## Screening crystals that contain zinc by band gap

Goal: a band gap of 3.5 eV, within 0.1 eV, among 12 crystals that contain zinc. Method: optB88-vdW in Quantum ESPRESSO, applied to one candidate after another. The atomic positions and cells had already been relaxed with PBEsol.

For each candidate, the mean atomic mass is already known:

```
candidate          mean atomic mass (u)
ZnS (zinc blende)                  48.7
Ba2ZnWO6 (Fm-3m)                   62.0
Mg4ZnO5 (I4/m)                     24.3
Zn3TeSeS (Imm2)                    72.5
MgZnSe2 (R3m)                      61.9
ZnCO3 (R-3c)                       25.1
MgZnTe2 (R3m)                      86.2
Ba2ZnMoO6 (Fm-3m)                  53.2
Ba2ZnTeO6 (Fm-3m)                  56.4
LaZn5 (P6/mmm)                     77.6
Mg2Zn2TeSe3 (R3m)                  68.0
ZnWO4 (P2/c)                       52.2
```

Among crystals that contain zinc, a higher mean atomic mass mostly goes with a smaller band gap. Earlier results show this. It guides which candidate to try next.

1. We start with Ba2ZnTeO6. The result is 0.8 eV.
2. Below the target, so we move to a lower mean atomic mass. Mg4ZnO5 (24.3 u) yields 3.5 eV.

That crystal meets the target of 3.5 eV. The search ends after two runs.